### Matching a required density within a set of crystals of space group P-6m2

We are looking for a density of 5.418 g/cm³, within 0.400 g/cm³, among 13 crystals of space group P-6m2. The density is calculated for one crystal at a time, with optB88-vdW in VASP.

Each candidate's mean atomic mass is known in advance and listed here.

| candidate | mean atomic mass (u) |
|---|---|
| TiSnS4 | 49 |
| Ga2SeS | 63 |
| B2SbN | 39 |
| AlN | 20 |
| InSe | 97 |
| TaNbN2 | 75 |
| NbVN2 | 43 |
| B2PN | 17 |
| Pd3Pt | 129 |
| Li6AlCu | 17 |
| NbVC2 | 42 |
| B2AsN | 28 |
| ScBN2 | 21 |

For crystals of space group P-6m2, earlier results show the mean atomic mass and the density mostly rising together, so a higher mean atomic mass suggests a higher density. That guides our choice. Our first calculation is for AlN, and it gives a density of 2.784 g/cm³. Since the result is too low, NbVC2 comes next. Its mean atomic mass of 42 u is higher. The calculation gives 5.783 g/cm³. This crystal meets the target, and we have found it after two runs.